This example asks at which biaxial strain in the (001) plane the mean nearest-neighbour distance of Ba2TaBiO6 (Fm-3m) equals 2.2310 Å, to within 0.0009 Å. We answer it by calculations in UPET 0.3.1 with PET-OMAD-S. Calculations are available only at the following settings: -0.8, 0, +0.8 and +1.6 %.

Our starting point is 0 %, which gives 2.2255 Å.

The value so far is too low. Since stretching a crystal usually moves its atoms apart, the next setting should lie on the side this indicates, so we try +1.6 %. It gives 2.2313 Å.

With 2.2313 Å at +1.6 %, the target of 2.2310 Å is reached, after two runs in all.